At what share of Se replaced by S is the ionisation energy of GeSe (single layer) 4.68 eV, to within 0.02 eV? We find out with PBE calculations in GPAW. Runs are possible only at 0, 25, 50, 75 and 100 %.

At 25 %, the first result is 4.58 eV.

That is too low. One run does not show which way to go, so a second run follows at 0 %. It gives 4.52 eV.

A straight line through the last two results puts the target at roughly 67 %. At 75 %, the nearest setting available, the value is 4.80 eV.

By a straight line through the two latest runs, the target falls at about 43 %. The closest setting, 50 %, yields 4.67 eV.

This meets the target of 4.68 eV within the tolerance, and the search stops.

This table collects the runs described above and keeps their original order.

| share replaced (%) | ionisation energy (eV) |
|---|---|
| 25 | 4.58 |
| 0 | 4.52 |
| 75 | 4.80 |
| 50 | 4.67 |